One at a time, 8 crystals that contain barium are calculated with PBEsol in SIESTA 5.4.2 until one gives a formation energy of -1.94 eV/atom within 0.08 eV/atom.

For each candidate, the volume per atom from earlier calculations is shown below.

```
candidate,volume per atom (Å³)
BaZn2P2 (P-3m1),21.6
BaAs2 (P6/mmm),27.9
BaLu2Hf (P-6m2),29.1
Ba2TaAsO6 (Fm-3m),14.2
Ba2TaFeO6 (Fm-3m),13.2
BaGa2H2 (P-3m1),16.8
BaSrRu2O6 (Amm2),12.5
BaSrPb2S6 (I-42m),28.2
```

Among crystals that contain barium, a larger volume per atom has mostly gone with a higher formation energy in earlier results. The choice of candidates follows this trend.

For BaAs2, the first candidate, the calculated formation energy is -0.85 eV/atom.

Next is BaZn2P2, whose volume per atom of 21.6 Å³ is smaller. Its result is -0.67 eV/atom.

For BaZn2P2, the value departs from the target despite the guidance from volume per atom. Other factors evidently matter, and the search goes on. A smaller volume per atom is needed, and BaSrRu2O6 (12.5 Å³) is calculated next, returning -1.94 eV/atom.

With this, the crystal sought is found after three runs.